**Finding a crystal with the wanted Fermi velocity among crystals that contain phosphorus**

The aim is to find, among 10 crystals that contain phosphorus, one whose Fermi velocity is 10.9 ×10⁵ m/s to within 0.2 ×10⁵ m/s. Each candidate is calculated in turn with MS2, using GPAW. For every candidate, the mean atomic mass is known in advance. Here they are:

| candidate | mean atomic mass (u) |
|---|---|
| Rh2P (antifluorite) | 78.9 |
| GaP (rock salt) | 50.3 |
| AlSbP2 (P-4m2) | 52.7 |
| BP (NiAs type) | 20.9 |
| BP (WC type) | 20.9 |
| TaP (rock salt) | 106.0 |
| GaP (WC type) | 50.3 |
| MoP (WC type) | 63.5 |
| GaP (NiAs type) | 50.3 |
| MoP (NiAs type) | 63.5 |

In earlier results for crystals that contain phosphorus, the ones whose mean atomic mass is higher mostly have a Fermi velocity that is lower, so the mean atomic mass is a useful guide here.

1. The search begins with TaP. Its Fermi velocity is 7.4 ×10⁵ m/s.
2. Below the target. MoP (WC type) has a lower mean atomic mass, 63.5 u, and gives 6.2 ×10⁵ m/s.
3. With MoP (WC type), the result went the wrong way despite the rule of thumb. The mean atomic mass is not the whole story, but we continue. Because the last result is too low, BP (NiAs type) is chosen next for its lower mean atomic mass, 20.9 u. It yields 10.9 ×10⁵ m/s.

This crystal meets the requirement, which finishes the search after three runs.